At which biaxial strain in the (0001) plane does Si3Ge (P3m1) have a minimum optical phonon frequency of 141.09 cm⁻¹, within 0.60 cm⁻¹? Calculations with Tersoff in LAMMPS provide the answer. The calculations can only be run at the following settings: -2.4, -1.2, 0, +1.2 and +2.4 %.

Our first run is at 0 %. It gives 144.29 cm⁻¹. Too high, then. To learn which way to go, a second run is made at -1.2 %, and it gives 147.13 cm⁻¹. From a straight line through the two latest points, the target should lie near +1.4 %. The closest setting available, +1.2 %, yields 141.32 cm⁻¹. This is within the tolerance of the target, so the search ends here.